At what pressure does Al (fcc) have an elastic constant C11 of 137 GPa, within 3 GPa? PET-OMAD-S runs in UPET 0.3.1 are used to find out. At 0, 3, 6 and 12 GPa a run is possible, and at no other setting.

Run one: 6 GPa, giving 162 GPa.

Above target. A second run at 0 GPa is needed to see the direction, and it gives 122 GPa.

By a linear estimate, the target lies near 2.2 GPa. The next run uses the nearest setting, 3 GPa, and returns 138 GPa.

That is within the tolerance of the target, so the search ends.